The aim is to determine the biaxial strain in the (110) plane for which Zr2HfTiO8 (I-42m) attains a minimum direct gap of 5.344 eV, within a tolerance of 0.009 eV. The calculations are carried out in the unnamed code with HSE06. The crystal structures had been relaxed with PBEsol before these calculations were performed. Calculations are available only at the following settings: -3, -2, -1 and 0 %.

At -3 %, the initial calculation yields 5.166 eV. At the extreme setting used first, the value was too low. This leaves only the settings on one side to be tried. The run at -1 % gives 5.283 eV. A linear estimate based on the last two results places the target near 0.0 %. The closest setting that can be used is 0 %, and it yields 5.345 eV. This lies within the tolerance around the target of 5.344 eV, and the search ends after three runs.